**Screening crystals with the antifluorite structure that contain nickel for a set maximum zone-centre phonon frequency without LO shift**

We have 8 crystals with the antifluorite structure that contain nickel and want one with a maximum zone-centre phonon frequency without LO shift of 300 cm⁻¹, give or take 5 cm⁻¹. Each candidate gets its own PET-OMat-S calculation in UPET.

The mean atomic mass of every candidate is already known, as the table below lists.

```
candidate  mean atomic mass (u)
In2Ni                     96.11
V2Ni                      53.53
Ti2Ni                     51.48
Hf2Ni                    138.56
Fe2Ni                     56.79
Ni2Si                     48.49
Ta2Ni                    140.20
Al2Ni                     37.55
```

Earlier results for crystals with the antifluorite structure that contain nickel show that those with a higher mean atomic mass mostly have a lower maximum zone-centre phonon frequency without LO shift. This trend guides the choice of candidates. Hf2Ni goes first, with a maximum zone-centre phonon frequency without LO shift of 175 cm⁻¹. Since the value lies below the target, we choose Fe2Ni for its lower mean atomic mass, 56.79 u. Its result is 259 cm⁻¹. Too low. We turn to Al2Ni, whose mean atomic mass is lower at 37.55 u, and obtain 298 cm⁻¹. That matches the target of 300 cm⁻¹, and the search ends after three runs.